We ask at which biaxial strain in the (0001) plane the mean nearest-neighbour distance of TiSiC2 (R3m) reaches 1.9388 Å within 0.0010 Å, and answer this with PBEsol calculations in GPAW. We compute this quantity only at -1.5, -0.75, 0, +0.75 and +1.5 %.

At 0 %, the calculation yields 1.9301 Å.

The value so far is too low. Since stretching a crystal usually moves its atoms apart, the next run uses +1.5 %, which gives 1.9392 Å. This run satisfies the tolerance and completes the search.